## Crystals of space group P6_3/mmc screened for a target density

We search 11 crystals of space group P6_3/mmc for a density of 5.299 g/cm³, within 0.300 g/cm³. Each candidate needs its own calculation. These use PBE in the unnamed plane-wave code. The table below lists the candidates with their known mean atomic mass.

| candidate | mean atomic mass (u) |
|---|---|
| K3Os | 76.88 |
| VHg2 | 150.71 |
| RbMgH2 | 27.95 |
| Nb2SiO2 | 49.18 |
| KF | 29.05 |
| Cu4Sn | 74.58 |
| Ge2H | 48.76 |
| HfC3 | 53.63 |
| ScGaOs | 101.64 |
| BiS3 | 76.29 |
| LiSiS3 | 26.24 |

Among crystals of space group P6_3/mmc, a higher mean atomic mass mostly goes with a higher density. This is known from earlier results. It guides the choice of candidates.

The first candidate is HfC3. Its density comes out as 8.030 g/cm³. The last result is too high. We therefore try LiSiS3, whose mean atomic mass of 26.24 u is lower. This gives 2.143 g/cm³. The last two results give a linear estimate. The target should lie at a mean atomic mass of about 40.92 u. Among those left, Ge2H is closest at 48.76 u. It yields 5.111 g/cm³. The tolerance is met. We have found the crystal we were looking for.